We want the pressure at which RuSn2 (I4/mcm) has a change in volume per atom of −7.00 %, to within 0.40 %, and we find it with PET-MAD-S 1.6 calculations in UPET. Results can be obtained for 5, 10, 15 and 20 GPa and nothing in between.

At 20 GPa, the first calculation comes out at −11.97 %.

The opening run sat at one end of the range of settings, and its value was too low. With only one direction left to explore, we move to 10 GPa, which produces −7.07 %. This meets the target of −7.00 % within the tolerance, so no further runs are needed. In all, the search took two runs.